## Finding the pressure that gives CaMgF4 (Cmc2_1) a chosen lattice parameter c

Which pressure gives CaMgF4 (Cmc2_1) a lattice parameter c of 5.259 Å? A deviation of up to 0.010 Å is accepted. The lattice parameter c is calculated with PET-OMat-S+D3(BJ) in UPET. Calculations can be done for 0, 4, 8 and 16 GPa and for no other setting.

Start at 0 GPa. This gives 5.410 Å. The value so far is too high. Since pressure usually shortens the lattice parameters, the next setting is 4 GPa. It gives 5.332 Å. A straight line through the last two runs reaches the target near 7.7 GPa. The nearest available setting is 8 GPa, which gives 5.259 Å. That is within the tolerance, so no further run is needed. Total: three runs.